# Finding the biaxial strain in the (10-10) plane that gives Mg2Zn3O5 (R3m) a chosen mean nearest-neighbour distance

For Mg2Zn3O5 (R3m), we look for the biaxial strain in the (10-10) plane that gives a mean nearest-neighbour distance of 1.9606 Å within 0.0007 Å. The mean nearest-neighbour distance is calculated with rigid-ion Morse, using LAMMPS. Only the following settings can be used in a run: -3, -2, -1 and 0 %.

Starting at 0 %, the calculation gives 1.9665 Å.

At this point the result is too high. It is known that stretching a crystal usually moves its atoms apart. Applying this, the next setting is -1 %, and the run gives 1.9610 Å. This result is within the tolerance, and the search ends after two runs.